Our aim was to find a candidate among 11 crystals of space group P4/mmm with a longitudinal speed of sound within 0.20 km/s of 4.45 km/s. The calculations were done one crystal at a time in the unnamed code with r2SCAN. The table below lists the mean atomic mass of each candidate, which we already know.

\begin{tabular}{lr}
\hline
candidate & mean atomic mass (u) \\
\hline
Na2TaNbO6 & 41.58 \\
In4CoPd & 104.11 \\
ZrTaAl2 & 81.53 \\
IrRu & 146.64 \\
YScN2 & 40.47 \\
HfTiCN & 63.09 \\
Y2BiSb & 127.14 \\
MgZr2As3Cl & 66.71 \\
Sn3PbSe3S & 104.04 \\
YCd4PO4 & 63.35 \\
HfZn2Ge & 95.47 \\
\hline
\end{tabular}

Among crystals of space group P4/mmm, earlier results show that a lower longitudinal speed of sound is mostly found where the mean atomic mass is higher. This guided our choice.

The first candidate is YCd4PO4, and its longitudinal speed of sound comes out as 4.91 km/s.

Since this is too high, the next candidate should have a higher mean atomic mass. We chose ZrTaAl2 (81.53 u) and got 5.49 km/s.

The result for ZrTaAl2 is further from the target than before, which the rule of thumb did not predict. The mean atomic mass is only part of the story, and the search goes on. To bring the value down, the next candidate should have a higher mean atomic mass. The choice is Sn3PbSe3S, at 104.04 u, which gives 3.88 km/s.

The linear estimate from the last two results is a mean atomic mass of about 96.07 u. We chose HfZn2Ge, the nearest of those left at 95.47 u, and got 4.44 km/s.

This crystal fits the target of 4.45 km/s, and the search ends after four runs.